Which strain along [100] under uniaxial stress gives ZnBe3SeO3 (Pm) a band gap of 1.250 eV, within 0.010 eV? This is determined with HSE06@PBE in GPAW. The crystal structures had been relaxed with PBEsol before these calculations. The settings open to calculation are -1.5, -0.75, 0, +0.75 and +1.5 %, and no others.

Starting at -1.5 % gives 1.396 eV. Because the first run, at the end of the range, already came out too high, the search moves to the remaining side and continues with -0.75 %: 1.353 eV. Taking the last two runs as a straight line, the target falls at about +1.05 %. The closest setting available, +0.75 %, yields 1.253 eV. This meets the target within the tolerance. The search ends after three runs.